It is to be determined at which biaxial strain in the (0001) plane the strain normal to the plane of GaInSb2 (R3m) reaches 1.272 %, within 0.100 %. This is answered by calculations with PET-OMat-S in UPET 0.3.1. Runs are restricted to the settings -2.4, -1.2, +1.2 and +2.4 %.

At +1.2 %, a value of -0.607 % is obtained in the first run.
Because a crystal that is stretched in a plane usually gets thinner across it and the current value is too low, -2.4 % is chosen for the next run. It yields 1.317 %.
This result is accepted as within the tolerance, and the search is concluded.